Locating a target minimum direct gap for SrSnO3 (Imma) by scanning the biaxial strain in the (001) plane

We determine the biaxial strain in the (001) plane at which the minimum direct gap of SrSnO3 (Imma) reaches 1.684 eV within 0.010 eV, using LDA calculations in VASP. The structures used here come from relaxations with PBE. Runs are available at -1.5, -0.75, 0, +0.75 and +1.5 % and at no intermediate values.

The first run, at 0 %, gives 1.628 eV. The value falls short of the target. Since a single run gives no direction, we try +1.5 % next, obtaining 1.504 eV. Linear estimation from the last two points suggests about -0.68 %, so -0.75 % is run next, yielding 1.683 eV. Agreement with the target of 1.684 eV is within the tolerance, which concludes the search after three runs.

The complete sequence of calculations is summarized in the following table, in order of execution.

| strain (%) | minimum direct gap (eV) |
|---|---|
| 0 | 1.628 |
| 1.5 | 1.504 |
| -0.75 | 1.683 |